We determine the pressure at which the Drude plasma energy of Rb (bcc) reaches 4.138 eV, within 0.001 eV, using AM05 calculations in VASP 6.6.1. Calculations are available only at 0, 1.5, 3, 4.5 and 6 GPa.

A first run at 0 GPa returns 3.732 eV. Because the first run, at the end of the range, produced a value below the target, the search continued on the only side left. The run at 1.5 GPa gave 4.042 eV. The last step went the right way, yet not far enough. A further run at 4.5 GPa gives 4.138 eV. With this, the search for 4.138 eV is complete after three runs.

The following table summarizes all runs in the order in which they were carried out.

| pressure (GPa) | Drude plasma energy (eV) |
|---|---|
| 0 | 3.732 |
| 1.5 | 4.042 |
| 4.5 | 4.138 |